At which biaxial strain in the (110) plane does ScS (rock salt) reach a mean nearest-neighbour distance of 2.5344 Å, within 0.0020 Å? We answer this with PBEsol calculations in GPAW 26.7.0. We can run at -1.5, -0.75, 0, +0.75 and +1.5 % only.

Starting at -0.75 %, the calculation yields 2.5532 Å. It is known that stretching a crystal usually moves its atoms apart. As the current value is too high, the search moves to -1.5 % and obtains 2.5339 Å.

That is close enough to the target of 2.5344 Å, and the search stops here. By interpolation, the setting for exactly 2.5344 Å is about -1.481 %.